### Finding the biaxial strain in the (10-10) plane at which NiAs (NiAs type) reaches a set volume per atom

The task is to find the biaxial strain in the (10-10) plane at which NiAs (NiAs type) has a volume per atom of 14.246 Å³, within 0.030 Å³. The runs use PBEsol in VASP. At settings other than -1.5, 0, +1.5 and +3 %, no runs are possible.

At 0 %, the first run gives 13.886 Å³. The value so far is too low. Since stretching a crystal usually gives it more volume, the next setting is +1.5 %, which gives 14.054 Å³.

A straight line through the last two runs reaches the target at about +3.2 %. The nearest available setting is +3 %, which gives 14.245 Å³. The search therefore ends here, after three runs, with a result close enough to 14.246 Å³.